SiGe2Sn3 (Cm): finding the right strain along [100] under uniaxial stress for a target volume per atom

Looking for the strain along [100] under uniaxial stress that puts the volume per atom of SiGe2Sn3 (Cm) at 27.911 Å³ to within 0.030 Å³, using PET-MAD-S 1.6 calculations in UPET 0.3.1. The available settings are limited to -3.6, -2.4, -1.2 and 0 %, and the answer must be sought among these.

At 0 % the first run comes out at 28.283 Å³.

−1.2 % is the next setting to try, since the current value is too high and stretching a crystal usually gives it more volume. It comes out at 28.104 Å³.

A straight line through the last two runs hits the target at about −2.5 %. The nearest available setting is −2.4 %, which gives 27.919 Å³.

That meets the target: −2.4 % gives 27.919 Å³, after three runs.

Here are all the runs from above, in the order they were made:

| strain (%) | volume per atom (Å³) |
|---|---|
| 0 | 28.283 |
| −1.2 | 28.104 |
| −2.4 | 27.919 |